## Determination of the biaxial strain in its plane at which GeP (single layer) attains a target mean nearest-neighbour distance

It was to be determined at which biaxial strain in its plane the mean nearest-neighbour distance of GeP (single layer) comes to 2.340 Å within 0.001 Å. Calculations were performed with UPET at the PET-OMAD-S level. Calculations can be performed only at the following settings: 0, +0.75, +1.5 and +2.25 %.

The search was started at +1.5 %. The result was 2.353 Å. So far the result is too high. It is known that stretching a crystal usually moves its atoms apart. Accordingly, 0 % is chosen as the next setting, and 2.340 Å is obtained. This lies within the tolerance, and the search is ended.